### The mean nearest-neighbour distance of Si3N4 (I-43d) as a function of biaxial strain in the (001) plane

This section follows a search for the biaxial strain in the (001) plane at which the mean nearest-neighbour distance of Si3N4 (I-43d) equals 1.7485 Å within 0.0010 Å, using PET-OMAD-S in UPET 0.3.1. The calculations can only be run at the following settings: -2, -1, 0, +1 and +2 %.

Our first run is at +2 %. It gives 1.7563 Å. Our current result is too high. We know from physics that stretching a crystal usually moves its atoms apart. This points to +1 % as the next setting, and the calculation gives 1.7523 Å.

The linear estimate from the last two runs is about 0.0 %. The nearest available setting is 0 %, and there the value is 1.7480 Å. The result therefore meets the target of 1.7485 Å within the tolerance, and we end the search.